# A worked example: biaxial strain in the (001) plane and the volume per atom of Si3Ge3SnC (Pm)

Here we search for one setting. What biaxial strain in the (001) plane brings the volume per atom of Si3Ge3SnC (Pm) to 20.66 Å³? We accept any result within 0.06 Å³. The runs use VASP with r2SCAN. The available settings are 0, +1, +2 and +3 %. No values in between can be computed here.

Run one, at 0 %, gives 19.85 Å³.

Physics tells us that stretching a crystal usually gives it more volume. The value is too low, so we step to +1 %. The result is 20.16 Å³.

A linear estimate from the last two runs puts the target near +2.6 %. We take the closest setting we have, +3 %. The result is 20.79 Å³.

The runs at +1 % and +3 % sit on either side of the target. A setting between them is next: +2 %. It gives 20.47 Å³.

No setting reaches the target. The target of 20.66 Å³ lies between the results for +2 % and +3 %, which are neighbours, but neither is within the tolerance. The closest is +3 %, with 20.79 Å³. A straight line between the two results reaches the target at about +2.6 %.